# A search over pressure for a given lattice parameter a in Cd5SeS4 (R3m)

For Cd5SeS4 (R3m), we look for the pressure that brings the lattice parameter a to 4.1875 Å, allowing a tolerance of 0.0070 Å. Each run is a calculation with PBE in Quantum ESPRESSO. The calculations are limited to a fixed set of settings, namely 0, 2, 4 and 6 GPa, and no values in between are available.

Starting at 0 GPa, we find 4.2336 Å. The value so far is too high. Since pressure usually shortens the lattice parameters, the next setting should lie on the side this indicates, and so we take 2 GPa, which gives 4.1831 Å. This result is within the tolerance, so the search is finished. Interpolated between the runs, the exact value of 4.1875 Å would lie near 1.83 GPa.